# Volume per atom of Bi3Te2S (P-3m1) as a function of biaxial strain in the (0001) plane

This record follows a search for the biaxial strain in the (0001) plane that brings the volume per atom of Bi3Te2S (P-3m1) to 31.033 Å³, within 0.030 Å³. All runs used PBE+D3(BJ) in VASP 6.6.1. Calculations are available only at the following settings: -2.4, -1.6, -0.8 and 0 %.

At -1.6 %, the first run gives 30.814 Å³.

The value so far is too low. Since stretching a crystal usually gives it more volume, the next run moves to -0.8 %, which gives 31.016 Å³. With this result the target of 31.033 Å³ is met, and the search ends.